This entry searches 10 films that contain selenium for one with an electron affinity of 3.48 eV, allowing 0.05 eV. I calculate candidates in turn with PBEsol+D3(BJ), using GPAW 26.7.0. The structures used here come from earlier relaxations with PBEsol.

The following table shows the band gap of the candidates, as obtained in earlier calculations.

```
candidate              crystal structure                     film  band gap (eV)
ZnCdSeS(11-20)                       R3m                    8.1 Å            1.7
SnSeS(110)                             –    8 Å, S at the surface            0.7
Be3Te2Se(110)                          –  12 Å, Se at the surface            2.7
Cd2As2SeO6(110)                        –  11 Å, Se at the surface            1.6
MgZn2SeS2(11-20)                    P3m1                    5.9 Å            2.5
MgCdSe2(100)                      Pmn2_1                    8.5 Å            2.0
InAgSe2(100)                      P4/nmm                    7.9 Å            0.2
ZnBe3Cd2Te3Se3(10-10)               P31m                   12.2 Å            1.8
ZnCd2SeS2(010)                      Imm2                   12.1 Å            1.5
TlAgSe2(11-20)                       R3m                    4.3 Å            1.0
```

Among films that contain selenium, the band gap and the electron affinity have mostly moved in opposite directions in earlier results: where the band gap is larger, the electron affinity is usually smaller. The search uses this as a guide.

I start with TlAgSe2(11-20), which gives 4.51 eV.

The result is above the target. I turn to a crystal with a larger band gap, MgCdSe2(100) (2.0 eV), which gives 4.08 eV.

Since the value is too high, a larger band gap is needed. Be3Te2Se(110) has 2.7 eV and gives 2.54 eV.

The last two results, on a straight line, call for a band gap near 2.3 eV. MgZn2SeS2(11-20) comes closest with 2.5 eV and gives 3.46 eV.

This is the crystal that was looked for, so the search ends here.